Here we ask which of 12 films with (11-20) faces that contain tin comes within 0.1 eV of an electron affinity of 3.5 eV. Calculations with PBEsol in GPAW are run for one candidate after another.

Earlier calculations give us a starting point: the band gap of each candidate, shown in the table below.

```
candidate        crystal structure             film  band gap (eV)
Ge3Sn2C(11-20)                P3m1            3.9 Å          0.380
GeSnPCl(11-20)                 R3m            3.9 Å          0.624
Ge2SnS3(11-20)                P3m1            7.7 Å          0.836
GeSnTeSe(11-20)                R3m            6.3 Å          0.317
SrMoSnO6(11-20)               P312            5.3 Å          1.593
SiSn3(11-20)                  P3m1  8.8 Å, H-capped          1.131
Cs2SnF6(11-20)               P-3m1            9.4 Å          5.220
Si3GeSn2(11-20)               P3m1  6.1 Å, H-capped          1.320
GeSn(11-20)               wurtzite  6.5 Å, H-capped          1.694
ZnSnTe3(11-20)                 R3m            4.2 Å          0.875
Si5Sn(11-20)                  P3m1  4.0 Å, H-capped          1.991
NaSnS2(11-20)                 R-3m            7.7 Å          1.172
```

Among films with (11-20) faces that contain tin, a larger band gap usually goes with a smaller electron affinity, according to earlier results. This helps us decide which candidate to try next.

1. We begin with GeSn(11-20), which gives 3.3 eV.
2. The result is below the target. We therefore move to a smaller band gap and try Si3GeSn2(11-20) (1.320 eV), which gives 3.4 eV.

So this crystal is the one we were searching for, and we can stop here.